This part of the data set asks which of 13 crystals that contain aluminium has a density of 6.423 g/cm³, within 0.200 g/cm³. The density is calculated for one candidate at a time with WC in SIESTA.

For every candidate, the mean atomic mass is already known. It is given in the following table.

```
candidate	structure	mean atomic mass (u)
AlGa2N3	Cm	34.74
AlNiCu2	F-43m	53.19
YAlPt	P-62m	103.66
AlIn5N6	P31m	57.09
AlCu3	Fm-3m	54.41
AlGaIn2P4	Pm	56.28
Sc2AlGaN4	Cm	30.33
Al2Ga3Sb3N2	Cm	65.64
LaAlO3	R-3c	42.78
Al3InP4	R3m	39.96
AlN	zinc blende	20.49
Al2FeCo3	P-3m1	47.77
GaAlN2	Cm	31.18
```

Among crystals that contain aluminium, earlier results suggest that a higher mean atomic mass mostly goes with a higher density. The search uses this to choose the next candidate.

The search starts with AlGa2N3, whose density turns out to be 5.154 g/cm³.

Too low, so the next choice is Al2FeCo3, whose mean atomic mass is higher (47.77 u). The result is 7.032 g/cm³.

Drawing a straight line through the last two points gives a mean atomic mass of roughly 43.54 u for the target, and the nearest remaining candidate, LaAlO3 (42.78 u), yields 6.533 g/cm³.

The search stops here, since this crystal is the one that was looked for.